# Which of the crystals of space group P6_3mc has the required bulk modulus

The aim is to find, among 14 crystals of space group P6_3mc, one with a bulk modulus of 212.6 GPa to within 6.0 GPa. Each candidate was calculated in turn with PBEsol in VASP.

The volume per atom of each candidate is already known from earlier calculations:

| candidate | volume per atom (Å³) |
|---|---|
| MgHgSe2 | 27.584 |
| CuSeCN | 19.219 |
| BeHgS2 | 19.220 |
| LiCuSb | 17.423 |
| Si2PbC3 | 12.685 |
| NaSnN | 17.326 |
| Si2GeC3 | 10.932 |
| NaCdP | 25.026 |
| NaSnAs | 26.983 |
| Na2LiSb | 25.853 |
| LiCSN | 20.306 |
| Zn2HgTe3 | 30.086 |
| VAlC2 | 11.522 |
| Hg2SeS | 27.250 |

Going by earlier results for crystals of space group P6_3mc, candidates with a larger volume per atom should mostly have a lower bulk modulus, so the choice is made on that basis.

First up is Na2LiSb: its bulk modulus comes out at 20.5 GPa. Since the value falls short, we chose Si2GeC3, with a smaller volume per atom of 10.932 Å³, and obtained 209.7 GPa. That identifies the crystal sought, and no further candidates are needed.